Here it is shown how one of 11 crystals of 5 elements can be found with an effective electron mass within 0.060 mₑ of 0.386 mₑ. Each calculation is made with rev-vdW-DF2 in VASP and covers a single candidate.

The table below gives the band gap for each candidate, as obtained in earlier calculations.

| candidate | band gap (eV) |
|---|---|
| Ge7SnTeSe5S2 (Pm) | 0.633 |
| CuGeH12N2O6 (P-1) | 0.646 |
| Ge3PbTe2SeS (Pm) | 0.308 |
| W2Mo2Te6SeS (Pm) | 0.602 |
| Ge2Sn2AsS2Cl (Pm) | 0.326 |
| CuPbH12N2O6 (P-1) | 0.634 |
| W2Mo2Te6SeS (Cm) | 0.503 |
| Bi4Sb2Te3Se4S2 (P-1) | 0.551 |
| Li2C2SN2O (Pm) | 4.038 |
| WMo3Te4Se3S (Pm) | 0.760 |
| Ge4Sn4Te2Se5S (Pm) | 0.556 |

For crystals of 5 elements, the band gap and the effective electron mass have mostly risen together in earlier results: a larger band gap went with a larger effective electron mass. The next candidate is chosen on this basis.

1. First, Li2C2SN2O is calculated, and a value of 1.716 mₑ is found.
2. The result lies above the target. For this reason WMo3Te4Se3S is taken next, as its band gap is smaller (0.760 eV). A value of 0.862 mₑ is obtained.
3. This result is too high, so a crystal with a smaller band gap is chosen next: Ge3PbTe2SeS, whose band gap is 0.308 eV. It gives 0.271 mₑ.
4. The next candidate is chosen with a straight line through the last two results, which meets the target at a band gap of about 0.396 eV. This is closest to Ge2Sn2AsS2Cl (0.326 eV), which gives 0.557 mₑ.

Here a search is seen to end without a result. The guiding rule and the values obtained so far suggest that the wanted band gap lies between 0.308 eV and 0.326 eV. However, no remaining candidate has a band gap in this window, so no further run is made. The closest value, 0.271 mₑ, belongs to Ge3PbTe2SeS.